The band gap was to come to 2.96 eV, within 0.10 eV, for one of 12 crystals of space group P-4m2. The candidates were calculated singly with PBEsol+D3 in SIESTA 5.4.2. Values of the mean nearest-neighbour distance from earlier calculations are given below for all candidates.

```
candidate	mean nearest-neighbour distance (Å)
In4SbAsP2	2.605
InAlN2	1.974
GaIn3Sb2As2	2.655
Li2MgZnAs2	2.587
GaBN2	1.705
AlGa3Sb4	2.651
Cd2TeS	2.596
GaInSb2	2.705
GaAlN2	1.905
In2AsN	2.330
Cd2SeS	2.540
Ga2AsP	2.389
```

The candidates were ordered using earlier results for crystals of space group P-4m2: in those, a larger mean nearest-neighbour distance mostly meant a smaller band gap.

First, AlGa3Sb4 was calculated: 0.38 eV. Since the value fell short of the target, GaBN2, with its smaller mean nearest-neighbour distance of 1.705 Å, was taken next, giving 3.04 eV. Its result matched 2.96 eV within the tolerance, which made it the crystal looked for.